The question here is which biaxial strain in its plane brings the mean nearest-neighbour distance of WSeS (single layer) to 2.443 Å, within 0.001 Å. We answer it with r2SCAN+SOC calculations in VASP 6.6.1. The possible settings are -2, -1, 0, +1 and +2 %. Runs at other values are not an option.

To begin with, a run at 0 % gives 2.450 Å. Physics gives a clear hint here, since stretching a crystal usually moves its atoms apart. As the value so far is too high, the next step is -1 %, which yields 2.444 Å. With this result inside the tolerance, the search is complete after two runs.